The aim is to identify which of 17 crystals of space group P-4m2 has a mean nearest-neighbour distance of 2.098 Å within 0.030 Å. Candidates are calculated one after another with r2SCAN+rVV10 in VASP. The following table gives the known mean atomic mass of every candidate.

| candidate | mean atomic mass (u) |
|---|---|
| B2AsN | 27.64 |
| In2PN | 68.66 |
| In2SbP | 95.59 |
| Al2PN | 24.74 |
| V2Fe2BiAs | 82.91 |
| AlInAs2 | 72.91 |
| Al2AsP | 39.96 |
| CdHgBr4 | 105.44 |
| Mg2TeS | 52.07 |
| HfTaC2 | 95.87 |
| Zn2TeS | 72.60 |
| Ga2PN | 46.11 |
| B2PN | 16.65 |
| CdCl2 | 61.10 |
| HfSiC2 | 57.65 |
| LaNbO4 | 49.30 |
| MgHgTe2 | 120.02 |

The choice of candidates is guided by earlier results for crystals of space group P-4m2, in which a higher mean atomic mass mostly goes with a larger mean nearest-neighbour distance.

For MgHgTe2, the first candidate, the calculated mean nearest-neighbour distance is 2.796 Å.

The last result exceeds the target. A candidate with a lower mean atomic mass is therefore calculated: Mg2TeS (52.07 u), which yields 2.556 Å.

This result is above the target, so a crystal with a lower mean atomic mass is taken next: B2PN, whose mean atomic mass is 16.65 u. It gives 1.735 Å.

From the last two results, a linear estimate points to a mean atomic mass of roughly 32.31 u. Among those left, B2AsN is closest with 27.64 u. It returns 1.781 Å.

The last result falls short of the target. A candidate with a higher mean atomic mass is therefore calculated: LaNbO4 (49.30 u), which yields 2.169 Å.

Drawing a straight line through the last two points, the target should sit near a mean atomic mass of 45.34 u. Ga2PN is nearest among those left, with 46.11 u, and comes out at 2.100 Å.

This crystal is therefore accepted as the one looked for, and the search is concluded.